# Locating the biaxial strain in the (0001) plane that yields a desired density for GaSe (P6_3/mmc)

The aim is a density of 5.11 g/cm³ (tolerance 0.01 g/cm³) for GaSe (P6_3/mmc), to be reached by varying the biaxial strain in the (0001) plane. Calculations use PBE+D3(BJ) in VASP. No setting other than -1, 0, +1 and +2 % can be sampled.

The search begins at 0 %, with a result of 5.03 g/cm³.
−1 % is chosen next because the value is too low and stretching a crystal usually lowers its density. This run gives 5.11 g/cm³.
The result is close enough to the target of 5.11 g/cm³, so no further runs are needed.